The aim is to find, among 12 crystals of space group Immm, one with a density of states near the Fermi level of 0.20 states/eV per atom, to within 0.02 states/eV per atom. Candidates are calculated one after another with AM05, using VASP. These values rest on structures relaxed earlier with PBEsol.

The mean atomic mass of each candidate is already known and is listed below.

| candidate | mean atomic mass (u) |
|---|---|
| Sr2CuO3 | 47.8 |
| Nb2CrCN2 | 46.3 |
| Au8S | 178.6 |
| Ag8S | 99.4 |
| Ba2CuO3 | 64.4 |
| CrB4 | 19.0 |
| CuPb2O3 | 87.7 |
| ZrHf2MoPb2 | 159.8 |
| Ca2CuO3 | 31.9 |
| MoB4 | 27.8 |
| WB4 | 45.4 |
| Al3Ga2 | 44.1 |

For crystals of space group Immm, earlier results suggest that mean atomic mass and density of states near the Fermi level rise together: a higher mean atomic mass usually means a higher density of states near the Fermi level. This is how the candidates are chosen.

The first candidate is Au8S, with a density of states near the Fermi level of 0.33 states/eV per atom.

Since the value lies above the target, we take ZrHf2MoPb2, whose mean atomic mass is lower at 159.8 u. Its result is 0.52 states/eV per atom.

Contrary to the rule of thumb, ZrHf2MoPb2 lands further from the target. The mean atomic mass is clearly not all that counts. We continue. Since the value lies above the target, we take Ba2CuO3, whose mean atomic mass is lower at 64.4 u. Its result is 0.12 states/eV per atom.

A straight line through the last two results puts the target at a mean atomic mass of about 83.5 u. Of the crystals left, CuPb2O3 comes nearest, at 87.7 u, and gives 0.14 states/eV per atom.

Too low, so a higher mean atomic mass is wanted next. Ag8S, with 99.4 u, gives 0.19 states/eV per atom.

This crystal is the one that was looked for, so the search stops here.